Target: an estimated Vickers hardness of 3.49 GPa, within 0.10 GPa, among 12 crystals that contain arsenic. Each candidate is calculated in turn with PET-MAD-S 1.6 in UPET.

The table below lists the mean nearest-neighbour distance of each candidate, taken from earlier calculations.

```
candidate             mean nearest-neighbour distance (Å)
Al2In4As3N3 (Cm)                                    2.172
B5SbAsP3 (R3m)                                      2.003
Al6GaAs6P (Cm)                                      2.435
AlGa6InSb6As2 (Imm2)                                2.594
Al3In3Sb2AsP3 (P1)                                  2.500
Ga4As3P (Pmm2)                                      2.412
In4AsN3 (P-43m)                                     2.255
AlGa4As5 (R3m)                                      2.455
In5Sb2As3 (Cm)                                      2.681
In2AsP (C2)                                         2.582
AlInB2As4 (R3m)                                     2.220
Ga2In4Sb3AsP2 (P1)                                  2.530
```

Earlier results for crystals that contain arsenic show that those with a larger mean nearest-neighbour distance mostly have a lower estimated Vickers hardness. This guides the choice of candidates. Run 1: Al6GaAs6P, with 6.16 GPa. Too high. Moving to a larger mean nearest-neighbour distance, the next candidate is In2AsP (2.582 Å), which gives 4.04 GPa. Drawing a straight line through the last two points places the target near a mean nearest-neighbour distance of 2.620 Å. AlGa6InSb6As2 (2.594 Å) is nearest among those left and gives 4.24 GPa. Contrary to the trend, AlGa6InSb6As2 moves the result away from the target. The search proceeds with mean nearest-neighbour distance as a rough guide only. Next, In5Sb2As3, picked for its larger mean nearest-neighbour distance of 2.681 Å because the last value was too high. It returns 3.48 GPa. Target of 3.49 GPa met. This crystal is the one the search was after.